Search among crystals that contain oxygen for a set band gap

Which of 8 crystals that contain oxygen has a band gap of 2.1 eV, to within 0.2 eV? Each candidate is calculated in turn with PW91 in GPAW. Structural relaxation was carried out separately, with PBEsol, before these values were calculated. The candidates are listed below with their mean atomic mass, which is already known.

| candidate | structure | mean atomic mass (u) |
|---|---|---|
| SiGePb2O8 | P3m1 | 53.6 |
| TiWO4 | Cmmm | 49.3 |
| SiO2 | C222_1 | 20.0 |
| Si2GeSnO8 | C2 | 31.3 |
| ZrTiO4 | Cmmm | 33.8 |
| Sc2O3 | R-3 | 27.6 |
| BaTaO3 | cubic perovskite | 73.3 |
| SrZrFe2O6 | R32 | 38.7 |

In earlier results for crystals that contain oxygen, those with a higher mean atomic mass have mostly had a smaller band gap. This trend, which holds for crystals that contain oxygen, is used to guide the choice.

The first candidate is TiWO4, with a band gap of 0.0 eV.

Since this lies below the target, the next candidate is ZrTiO4, with a lower mean atomic mass of 33.8 u. It gives 2.2 eV.

This crystal is therefore the one that was looked for, and no further candidates need checking.